For CaGaGeH (P3m1), we look for the biaxial strain in the (0001) plane at which the minimum optical phonon frequency equals 141.52 cm⁻¹ within a tolerance of 0.90 cm⁻¹. The answer is found by running r2SCAN calculations in GPAW 26.7.0 at several settings. Calculations in this data set can be run only at -1, 0, +1 and +2 %, and no intermediate settings are available.

The initial run is made at 0 % and gives 143.08 cm⁻¹.

Being too high, this first value calls for a second run to find the direction. At -1 % the result is 146.96 cm⁻¹.

The result moved in the wrong direction, so the next calculation is placed on the opposite side, at +1 %. It gives 138.81 cm⁻¹.

No setting met the tolerance. 0 % and +1 % are neighbouring settings whose results lie on either side of the target of 141.52 cm⁻¹, but neither comes close enough. The closer of the two is 0 %, with 143.08 cm⁻¹, and a straight line between the two results reaches the target at about +0.4 %.